I had 13 crystals that contain germanium and wanted one with a formation energy of −1.6005 eV/atom, give or take 0.0700 eV/atom. Using PBEsol in VASP, I calculated the formation energy for one candidate after another.

Before choosing, it helps to look at the volume per atom of the candidates, which earlier calculations have already supplied. The table below gathers them.

```
candidate           volume per atom (Å³)
Ru2SiGe (R-3m)                     12.92
Li8SiGeO8 (Amm2)                    9.28
CoPdSi2Ge2 (R-3m)                  15.03
Ge4TeSe2S (Pmmm)                   21.96
Si2GePbO8 (C2)                     15.17
Zn3In2GeO8 (Cm)                    11.80
W3GeO8 (Pmmm)                      10.75
In2GeTe4 (I-4m2)                   29.54
Ti3MoGe4 (R3)                      15.58
Ni2PdIrSi2Ge2 (Pm)                 13.81
W2MoSi3Ge3 (I4mm)                  14.12
Ac2ZnGe (Heusler)                  28.17
YScGe (I4/mmm)                     22.53
```

In earlier results for crystals that contain germanium, a larger volume per atom is mostly paired with a higher formation energy. I used that pattern to decide which candidate to try.

First up is YScGe, with a formation energy of −0.7957 eV/atom.

The result is above the target, so I picked Ti3MoGe4, whose volume per atom is smaller at 15.58 Å³. It gives −0.4825 eV/atom.

That step with Ti3MoGe4 took me further from the target, which shows that the volume per atom is not everything. The search goes on. Since the value is too high, I chose Li8SiGeO8, with a volume per atom of 9.28 Å³, which is smaller. The result is −2.2511 eV/atom.

A linear estimate points to a volume per atom of roughly 11.60 Å³. Among the remaining crystals, Zn3In2GeO8 is closest at 11.80 Å³, and its result is −1.6103 eV/atom.

This is the crystal I was looking for, and the search ends after four runs.